## Search of crystals of three elements for a wanted effective hole mass

Calculations with r2SCAN in VASP 6.6.1 were used to find, among 14 crystals of three elements, one whose effective hole mass is 0.509 mₑ, within 0.070 mₑ. One candidate was calculated at a time.

From earlier calculations, the following values of band gap are available for the candidates:

```
candidate  structure  band gap (eV)
Si3As3N       P6_3/m          0.505
Sc2GaN3        P-3m1          1.182
KPbBr3          Pnma          3.721
LaTlSe2         R-3m          2.003
Mg4TeSe3        P3m1          2.298
AlIn2As3        Imm2          0.810
Ga3InP4        I-42m          1.779
Li6SbAs       P4/nmm          1.352
MgAs3P            Pc          0.364
MgCd3Te4       P-43m          1.597
Tl3GeF7       P4/mbm          3.939
CaClF         P4/nmm          6.295
B5P3N2           R3m          0.879
AlTlTe2       I4/mcm          0.965
```

Among crystals of three elements, earlier results indicate that the effective hole mass is mostly larger where the band gap is larger. This served as a guide in the search.

For CaClF, the first candidate, the effective hole mass came out as 7.045 mₑ.

Too high a result was obtained, and the next candidate, MgAs3P, was picked for its smaller band gap of 0.364 eV. Its result is 0.309 mₑ.

From a straight line through the last two results, a band gap of about 0.540 eV would be needed. Si3As3N, with 0.505 eV, is the closest of those left and gave 0.349 mₑ.

Too low, so the search moved to a larger band gap, choosing AlIn2As3 at 0.810 eV. It gave 0.135 mₑ.

The rule of thumb did not hold for AlIn2As3: its result lies further from the target. So more than the band gap counts, and further candidates were calculated. To bring the result up, Sc2GaN3 was taken next, as its band gap of 1.182 eV is larger. It gave 0.713 mₑ.

By a linear estimate through the last two results, the target lies at a band gap of about 1.051 eV. Among the remaining candidates, AlTlTe2 is closest, at 0.965 eV, and gave 0.538 mₑ.

This agrees with the target of 0.509 mₑ within the tolerance, and the search was concluded with this crystal. In total, six runs were made.